This entry searches 15 silicon-doped crystals that contain arsenic for one with a maximum gap near the Fermi level of 1.90 eV, within 0.07 eV. Each candidate is calculated in turn with PBEsol in VASP. The distance to the site's neighbours of each candidate comes from earlier calculations and is collected in the following table.

\begin{tabular}{lrrr}
\hline
candidate & crystal structure & defect & mean distance to neighbours (Å) \\
\hline
Ag3AsS3 & R3c & Si-doped, cell of 28 atoms & 2.2132 \\
Al2AsP & P-4m2 & Si-doped, cell of 32 atoms & 2.4470 \\
B6As & R-3m & Si-doped, cell of 28 atoms & 2.0423 \\
AlIn2As3 & I-4m2 & Si-doped, cell of 30 atoms & 2.5049 \\
GaBAsP & R3m & Si-doped, −1.2\% biaxial strain in the (0001) plane, cell of 28 atoms & 2.2689 \\
Al3GaAsP3 & Cm & Si-doped, −1\% biaxial strain in the (001) plane, cell of 32 atoms & 2.2998 \\
AlGaSbAs & R3m & Si-doped, cell of 28 atoms & 2.4006 \\
SrAs2O6 & P-31m & Si-doped, cell of 27 atoms & 1.7935 \\
Ir2SbAsS2 & P2\_1 & Si-doped, cell of 24 atoms & 2.3975 \\
Al3Ga2As5 & R3m & Si-doped, cell of 30 atoms & 2.3988 \\
AlInAs2 & P3m1 & Si-doped, cell of 36 atoms & 2.4527 \\
GaInAsP & Pmm2 & Si-doped, cell of 32 atoms & 2.4690 \\
AlInAsP & P3m1 & Si-doped, cell of 36 atoms & 2.4044 \\
Al4SbAs3 & P-43m & Si-doped, cell of 32 atoms & 2.4426 \\
K3Ag3As2 & R-3m & Si-doped, cell of 32 atoms & 2.4789 \\
\hline
\end{tabular}

In earlier results for silicon-doped crystals that contain arsenic, the ones with a larger distance to the site's neighbours mostly had a smaller maximum gap near the Fermi level. This serves as a guide for the search.

A first calculation for Si-doped AlInAs2 yields a maximum gap near the Fermi level of 0.31 eV. That is too low, so the next candidate has a smaller distance to the site's neighbours: Si-doped B6As, with 2.0423 Å. It gives 1.93 eV. So this is the crystal in question, and the search stops after two runs.